Target: a density of 13.454 g/cm³ (tolerance 0.020 g/cm³) for TaWAs2 (Pmm2), adjusted through the biaxial strain in the (100) plane. Method: PBEsol, the unnamed code. Calculations are available only at -3.6, -2.4, -1.2 and 0 %.

A first run was made at 0 %. It gives 13.003 g/cm³. The value obtained so far is too low, and stretching a crystal usually lowers its density. The search therefore moved to -2.4 %, where the result is 13.319 g/cm³.

A linear estimate based on the last two runs gives about -3.4 %. Of the available settings, -3.6 % is closest. It yields 13.450 g/cm³. This meets the target within the tolerance, so the search terminates.